**Finding the strain along [110] under uniaxial stress that gives ZrTiO4 (I-4m2) a chosen transverse strain**

Using PET-OMAD-S in UPET, we look for the strain along [110] under uniaxial stress that brings the transverse strain of ZrTiO4 (I-4m2) to −1.0 %, within 0.1 %. You may choose only among -2.4, -1.2, +1.2 and +2.4 %, since no other settings can be run.

We start at +1.2 %. This gives −0.5 %. To correct a value that is too high, we use the fact that a crystal that is stretched in one direction usually shrinks across it. This leads to +2.4 %, and the run gives −1.0 %. With this result close enough to −1.0 %, the search ends after two runs.